At which thickness of a film with (010) faces does the electron affinity of ZnHg3Te2Se2 (Cm) reach 3.8 eV, within 0.1 eV? Calculations with PBEsol in the unnamed plane-wave code answer this. Each candidate setting must come from this list: 4.4, 6.6, 8.7 and 10.9 Å.

The first run, at 6.6 Å, gives 4.2 eV. We are above the target but cannot yet tell which way to move, so the next run uses 10.9 Å and returns 4.5 eV. The last step went the wrong way, so we try 4.4 Å, on the other side. It gives 3.8 eV. This result lies close enough to the target of 3.8 eV, and the search ends after three runs.